The biaxial strain in the plane normal to [111] at which C (diamond) reaches a target pressure

For C (diamond), we search for the biaxial strain in the plane normal to [111] that gives a pressure of −8.4 GPa within 0.7 GPa. The calculations use LDA in the unnamed plane-wave code. Calculations are possible at -2.5, -2.08, -1.67, -1.25, -0.83, -0.42, +0.42, +0.83, +1.25, +2.08 and +2.5 % and at no intermediate or further settings.

Our first run uses −1.25 % and returns 11.7 GPa. The value so far is too high. Since stretching a crystal lowers the pressure in it, the next run moves to −0.42 %, which gives 3.8 GPa. From a linear estimate through the last two runs, the target lies at about +0.86 %. The closest setting we can use is +0.83 %, which gives −7.0 GPa. The result approaches the target but does not reach it. A run further on, at +1.25 %, gives −10.4 GPa. Since +0.83 % and +1.25 % are adjacent settings whose results lie on either side of −8.4 GPa, and neither lies within the tolerance, the search stops here. It reports +0.83 % as the closest, with −7.0 GPa, and estimates from a straight line that the target corresponds to about +1.00 %.